In this example we wanted to know at which biaxial strain in the (001) plane the mean nearest-neighbour distance of Zr2HfNbO8 (P-4m2) reached 2.0795 Å, within 0.0020 Å. We answered this with PBE calculations in Quantum ESPRESSO 7.5. We restricted ourselves to -1.5, -0.75, 0, +0.75 and +1.5 %, because no calculations could be carried out at any other setting.

Our first run was at 0 %. It gave 2.0655 Å. We were too low at this stage. Since stretching a crystal usually moves its atoms apart, we moved to +0.75 %, on the side that should correct this. That run gave 2.0732 Å. Using a linear estimate from the last two runs, we expected the target at about +1.36 %. The run at +1.5 %, the nearest available setting, gave 2.0808 Å. That result fell within the tolerance of the target, and we ended the search after three runs.